**Adjustment of biaxial strain in the (010) plane to reach a chosen density for ZrTiPb2O6 (Pmm2)**

This section determines the biaxial strain in the (010) plane at which the density of ZrTiPb2O6 (Pmm2) reaches 7.91 g/cm³, within 0.01 g/cm³. The answer is obtained from PBEsol calculations in Quantum ESPRESSO. The available runs are restricted to the settings 0, +0.5, +1 and +1.5 %.

A first calculation at 0 % gives 7.96 g/cm³. The last value was too high. Because stretching a crystal usually lowers its density, the search continued at +1 %, where the value is 7.86 g/cm³. A linear estimate from the last two runs places the target near +0.50 %. The closest setting available, +0.5 %, yields 7.91 g/cm³. The value is within the tolerance of the target, so the search stops here, after three runs in total.